**Which of the crystals of space group P3m1 has the wanted transverse speed of sound**

Which of 11 crystals of space group P3m1 has a transverse speed of sound of 1.871 km/s, within 0.100 km/s? Calculations in VASP with r2SCAN+rVV10 answer this, one candidate after another. The following table gives one known value per candidate, the mean atomic mass.

| candidate | mean atomic mass (u) |
|---|---|
| Ge3Te2Se | 92.01 |
| Cd4Se3S | 89.83 |
| MgCdHgTe3 | 120.02 |
| Al3AsP2 | 36.30 |
| Ga3P2N | 47.52 |
| AlGa2SbP2 | 58.36 |
| Al3P2N | 26.15 |
| MgCdHgSe3 | 95.70 |
| AlGa2SbAs2 | 73.01 |
| Ga3AsP2 | 57.67 |
| In3AsP2 | 80.22 |

For crystals of space group P3m1, earlier results link mean atomic mass and transverse speed of sound. When the mean atomic mass is higher, the transverse speed of sound is mostly lower. This guides the search. The first crystal tried is Ga3P2N. The result is 3.582 km/s. Since the result is too high, the next candidate has a higher mean atomic mass. It is MgCdHgSe3, whose mean atomic mass is 95.70 u. The calculation gives 1.595 km/s. Drawing a straight line through the two latest results gives a mean atomic mass of about 89.01 u. The nearest candidate left is Cd4Se3S, with a mean atomic mass of 89.83 u. Its result is 1.630 km/s. This is below the target. A lower mean atomic mass should help. In3AsP2 has a mean atomic mass of 80.22 u, and its result is 2.530 km/s. The guiding rule and the results so far point to a mean atomic mass between 80.22 u and 89.83 u. Among the untried candidates, none falls in this interval. The search therefore ends here. Of all the results, Cd4Se3S's value of 1.630 km/s came closest.